At which thickness of a film with (010) faces does the mean nearest-neighbour distance of Ga3AlAs4 (Cm) come to 2.4489 Å, to within 0.0007 Å? This is answered here by MACE-MPA-0 calculations using MACE. Only the settings 4, 5.9, 7.9 and 9.9 Å can be used for runs.

Starting at 4 Å, the calculation yields 2.4467 Å.

At the outermost setting used in the first run, the value came out too low, which leaves only the settings on one side. Of these, 7.9 Å is taken next and gives 2.4591 Å.

The results at 4 Å and 7.9 Å bracket the target. The next run, at 5.9 Å, yields 2.4486 Å.

The result agrees with the target, 2.4489 Å, to within the tolerance. The search is therefore stopped.

The following table lists every run mentioned in the preceding text, in the sequence in which the runs were made.

\begin{tabular}{lr}
\hline
thickness (Å) & mean nearest-neighbour distance (Å) \\
\hline
4 & 2.4467 \\
7.9 & 2.4591 \\
5.9 & 2.4486 \\
\hline
\end{tabular}